Among 11 crystals of space group Pm, we looked for a crystal with a band gap of 1.3 eV, within 0.1 eV. Each candidate was calculated separately with HSE06@PBE in GPAW. Structural relaxation had been carried out earlier with PBEsol, and the relaxed structures were used as given.

The mean atomic mass of each candidate was already known and is listed below.

| candidate | mean atomic mass (u) |
|---|---|
| Al3Ga3Sb2As2P2 | 62.12 |
| MgZnCd2S4 | 55.34 |
| Mg3CdHg4O8 | 69.73 |
| K8ZnHgAs2P2 | 56.47 |
| Al3GaO6 | 24.67 |
| Al2GaInAsP3 | 50.79 |
| Zn3WN4 | 54.50 |
| Rb2Se3N2O3 | 48.39 |
| Cd2SeS | 83.96 |
| Al2GaInO6 | 33.45 |
| Al4TeSeS2 | 47.33 |

Previous results for crystals of space group Pm pointed to a smaller band gap in those with a higher mean atomic mass, and this served as the guide for the search.

Al3GaO6 was taken first, and its band gap came out at 5.1 eV.

Because the last result was too high, Mg3CdHg4O8, with a higher mean atomic mass of 69.73 u, was calculated next and gave 0.7 eV.

Drawing a straight line through the last two results gave a mean atomic mass of about 63.59 u for the target. We chose Al3Ga3Sb2As2P2, whose mean atomic mass of 62.12 u was nearest among those left, and obtained 1.3 eV.

This was the crystal in question, found after three runs.